The aim here is to find the strain along [001] under uniaxial stress at which the mean nearest-neighbour distance of MgZnSe2 (Cm) reaches 2.509 Å, within 0.001 Å. This is done with calculations using PET-OMat-S in UPET 0.3.1. It should be kept in mind that runs are possible only at -2.4, -1.2, 0, +1.2 and +2.4 %.

At −2.4 %, the first calculation gives 2.504 Å.

The current result is too low. From physics it is known that stretching a crystal usually moves its atoms apart. Following this, the next run used −1.2 % and gave 2.509 Å.

Since this lies within the tolerance, no further runs are needed.